The task is to find, among 9 crystals of space group Fm-3m that contain oxygen, one whose effective hole mass is 0.452 mₑ within 0.030 mₑ. The effective hole mass comes from LDA calculations in VASP, run for one candidate at a time. The band gap of each candidate is already known from earlier calculations:

```
candidate  band gap (eV)
BaSrZr2O6           3.20
Ba2NbBiO6           2.04
MgWPb2O6            2.29
Ba2TaSbO6           1.53
TaAlGe2O6           2.00
BaCaHf2O6           3.53
Ba2TaBiO6           2.39
HfTiSn2O6           1.72
BaCaZr2O6           3.19
```

Among crystals of space group Fm-3m that contain oxygen, a larger band gap has mostly gone with a larger effective hole mass in earlier results, so the next candidate is chosen accordingly. The first candidate is HfTiSn2O6, with an effective hole mass of 0.348 mₑ. To bring the value up, the next candidate has a larger band gap: TaAlGe2O6 (2.00 eV). The result is 0.409 mₑ. Drawing a straight line through the last two results gives a band gap of roughly 2.20 eV. The closest remaining match is MgWPb2O6 at 2.29 eV, with a result of 0.432 mₑ. That is within the tolerance, so this crystal is the one being looked for.